## Screening crystals of space group P3m1 by shear modulus

Our goal is a shear modulus of 23.16 GPa, within 4.00 GPa, among 12 crystals of space group P3m1. We compute the shear modulus of one candidate after another with SevenNet-l3i5 in SevenNet 0.13.0. We already know the volume per atom of each candidate from previous calculations. The values are as follows.

\begin{tabular}{lr}
\hline
candidate & volume per atom (Å³) \\
\hline
Fe3Co10Pt & 11.14 \\
Mg4SiGeO8 & 11.09 \\
In2SbP & 31.64 \\
YScInN3 & 13.14 \\
Fe3Co10Pd & 10.79 \\
MnCoMo2Ge2 & 13.77 \\
AgSbTeSe & 27.01 \\
Zr3HfV2Re6 & 17.35 \\
CoCuRhIr & 13.09 \\
AlGa2Sb3 & 29.78 \\
MgZn2S3 & 21.16 \\
HfTiC2 & 13.69 \\
\hline
\end{tabular}

The choice follows a trend seen in earlier results for crystals of space group P3m1. Those with a larger volume per atom mostly have a lower shear modulus.

We begin the search with Fe3Co10Pt and obtain 106.03 GPa.

The value is too high. Next comes AlGa2Sb3, whose volume per atom of 29.78 Å³ is larger, and it gives 16.93 GPa.

Linear estimate: a volume per atom of about 28.48 Å³. Among the remaining crystals, AgSbTeSe (27.01 Å³) comes nearest, and its result is 5.50 GPa.

AgSbTeSe goes the wrong way. The rule of thumb fails here, and other factors besides the volume per atom matter. We need a higher value, so we choose MgZn2S3, with a smaller volume per atom of 21.16 Å³. Its result is 24.95 GPa.

This crystal meets the requirement, and we end the search.